Using VASP with HSE12s, we searched for the strain along [110] under uniaxial stress that brought the mean nearest-neighbour distance of C (diamond) to 1.5168 Å, within a tolerance of 0.0010 Å. Only the settings -2.4, -1.6, -0.8 and 0 % were available for the calculations.

We started at 0 % and obtained 1.5312 Å. The result was too high, so the next setting was taken on the side indicated by the relation that stretching a crystal usually moves its atoms apart. −0.8 % was then calculated, giving 1.5241 Å. A linear estimate from the last two runs placed the target near −1.62 %. The run at −1.6 %, the closest available setting, yielded 1.5171 Å. This met the target of 1.5168 Å within the tolerance, completing the search after three runs.